Selection from crystals that contain gallium by band gap

The aim is to find, among 8 crystals that contain gallium, one with a band gap of 1.6 eV, within 0.1 eV. Candidates are calculated one by one with PBE in Quantum ESPRESSO 7.5.

The table lists the volume per atom of every candidate, taken from earlier calculations.

```
candidate   structure  volume per atom (Å³)
Ga6InSb7          R3m                 30.84
AlGa2N3         I-4m2                 11.39
Ga3BiAs2        I-4m2                 26.81
Ga5InAs3P3       P31m                 23.09
AlGaInAs3        Imm2                 25.50
GaN           WC type                 10.32
Al2GaP3          P3m1                 20.86
GaSb3Te5Se         Pm                 32.16
```

Among crystals that contain gallium, a larger volume per atom mostly goes with a smaller band gap, according to earlier results. The search uses this.

First calculated: AlGa2N3, at 2.3 eV.

The result exceeds the target. Next is a crystal with a larger volume per atom, Al2GaP3 (20.86 Å³), which gives 1.6 eV.

This is the crystal that was looked for, after two runs.